### PbO (P4/nmm): setting the ionisation energy through the choice of number of layers

The aim was an ionisation energy of 4.41 eV for PbO (P4/nmm), to within 0.02 eV, by adjusting the number of layers. The calculations used rev-vdW-DF2 in Quantum ESPRESSO. The available settings are limited to 1, 2, 3 and 5 layers, so the answer has to be taken from among these.

At 2 layers, the calculation gives 4.52 eV. Too high, but with only one run the direction is unknown. A run at 5 layers gave 4.36 eV. Since the target is bracketed by 2 layers and 5 layers, I tried 3 layers, which lies between them, and obtained 4.42 eV. The result is within the tolerance, which ends the search after three runs.